This entry seeks the pressure at which Al2Pt (antifluorite) has a density of 8.240 g/cm³. A deviation of 0.010 g/cm³ is accepted. The runs use PBEsol in the unnamed code. Each run must use one of the settings 0, 1.5, 3 and 4.5 GPa.

The search starts at 4.5 GPa. The value there is 8.316 g/cm³. The result up to now is too high. The relevant fact is that pressure raises the density. This points toward 1.5 GPa. At 1.5 GPa the value is 8.153 g/cm³. A straight line through the two latest points reaches the target at roughly 3.1 GPa. The setting 3 GPa comes closest. The run there gives 8.236 g/cm³. This lies within the tolerance, and the search ends.